# Selecting among crystals that contain barium by their density of states near the Fermi level

The question here is which of 13 crystals that contain barium has a density of states near the Fermi level of 0.51 states/eV per atom to within 0.01 states/eV per atom. We calculate the density of states near the Fermi level candidate by candidate with revPBE, using SIESTA.

The table below gives the mean atomic mass of each candidate, which is known beforehand.

```
candidate,mean atomic mass (u)
Ba2TiTaO6 (P4/mmm),60
Ba2NbRuO6 (Fm-3m),56
Ba2CdGeO5 (Pmm2),60
BaIr2P2 (I4/mmm),117
Ba2TiNbO6 (P4/mmm),51
Ba2ZrNbO6 (P4/mmm),55
Ba2CaOsO6 (Fm-3m),60
BaRu2P2 (I4/mmm),80
BaPd2As2 (I4/mmm),100
BaTaO3 (cubic perovskite),73
BaAl4 (I4/mmm),49
Ba2N (R-3m),96
BaRu2Bi2 (I4/mmm),151
```

For crystals that contain barium, earlier results indicate that the density of states near the Fermi level is mostly higher where the mean atomic mass is higher. We rely on this when choosing candidates.

We begin with Ba2TiTaO6, whose density of states near the Fermi level comes out at 0.25 states/eV per atom.

The value lies below the target, so we move to BaIr2P2, whose higher mean atomic mass of 117 u should help. It gives 0.50 states/eV per atom.

This meets the target of 0.51 states/eV per atom within the tolerance, so the search ends with this crystal.